Wanted is the share of Cd replaced by Zn at which the density of MgCdTe2 (R3m) comes to 4.735 g/cm³, give or take 0.006 g/cm³. The answer comes from calculations with PBE+D4 in CP2K. Runs are possible only at 0, 25, 75 and 100 %.

The search begins at 0 %, which gives 4.752 g/cm³.

At the extreme setting of the first run, the value is too high. This leaves settings on one side only. The search moves to 75 %. It gives 4.657 g/cm³.

By a straight line through the last two results, the target lies at about 13 %. The nearest setting available is 25 %. There the result is 4.724 g/cm³.

The search ends without a match. Between the neighbouring settings 0 % and 25 %, the results bracket 4.735 g/cm³. Neither is close enough. The best is 25 %, with 4.724 g/cm³. A straight line puts the target at about 15 %.

The following table gives all runs in sequence.

| share replaced (%) | density (g/cm³) |
|---|---|
| 0 | 4.752 |
| 75 | 4.657 |
| 25 | 4.724 |